## Finding the strain along [001] under uniaxial stress that gives LiGaO2 (P4/mmm) the density we want

Here we're looking for the strain along [001] under uniaxial stress that gives LiGaO2 (P4/mmm) a density of 5.602 g/cm³, within 0.005 g/cm³. The calculations are done with LDA in Quantum ESPRESSO. Keep in mind that the choices are -1.6, -0.8, 0, +0.8 and +1.6 %. We can't do a run at any other setting.

We start at 0 % and get 5.651 g/cm³. We know that stretching a crystal usually lowers its density. With the current value too high, the sensible next step is +0.8 %, and that gives 5.626 g/cm³. If you draw a straight line through the last two points, it reaches the target near +1.57 %. So we go to +1.6 %, the closest available, and get 5.600 g/cm³. This is close enough to 5.602 g/cm³, within the tolerance, so the search is done after three runs.